# Searching crystals of space group Cm for a target effective electron mass

Using PBEsol in Quantum ESPRESSO 7.5, the effective electron mass is calculated candidate by candidate until one of the 9 crystals of space group Cm comes within 0.100 mₑ of 0.468 mₑ. Listed below is the minimum direct gap of the candidates, as found in earlier calculations.

```
candidate     minimum direct gap (eV)
Cs4As3Cl3                        0.46
Ga5Sb2AsP2                       0.33
AlGaInAs3                        0.48
Mg4Pb4SeS7                       1.63
Y2ScBN4                          1.89
Ga7SbAs2P4                       0.70
Cs2Ge2Br3Cl3                     0.75
MgVSbO6                          1.95
Nb2B2SO7                         1.15
```

For crystals of space group Cm, earlier results suggest that the effective electron mass is mostly larger where the minimum direct gap is larger. Candidates are chosen with this in mind.

Starting with Ga7SbAs2P4, the calculation gives 0.066 mₑ. That is too low, so a crystal with a larger minimum direct gap comes next: Nb2B2SO7, with 1.15 eV. It gives 1.787 mₑ. Drawing a straight line through the last two points, the target lies near a minimum direct gap of 0.81 eV. The closest candidate left is Cs2Ge2Br3Cl3, at 0.75 eV, with a result of 0.138 mₑ. No crystal was found. The search rule, together with the values computed so far, places the wanted minimum direct gap between 0.75 eV and 1.15 eV. None of the candidates not yet computed lies in this window. For reference, the nearest result was that of Cs2Ge2Br3Cl3: 0.138 mₑ.